Searching crystals of space group Pbam that contain oxygen for a target effective electron mass

Here the task is to find, among 8 crystals of space group Pbam that contain oxygen, a crystal with an effective electron mass of 0.233 mₑ, within 0.010 mₑ. The effective electron mass is calculated in VASP 6.6.1 with PBE, candidate by candidate.

From earlier calculations, the band gaps of the candidates are as follows.

```
candidate,band gap (eV)
KCO2,2.75
Ca2SnO4,2.71
Ca2HfO4,3.85
Ta2O5,2.95
Ca2PbO4,1.47
HfCd2O4,1.37
Ca2GeO4,2.65
Sr2ZrO4,3.54
```

Among crystals of space group Pbam that contain oxygen, a larger band gap has mostly gone together with a larger effective electron mass in earlier results, and the choice of candidates follows this trend. First, KCO2 is calculated. Its effective electron mass comes out as 1.481 mₑ. Since the value is too high, HfCd2O4 is chosen next for its smaller band gap of 1.37 eV. It yields 0.233 mₑ. This crystal is therefore the one sought, and the search ends.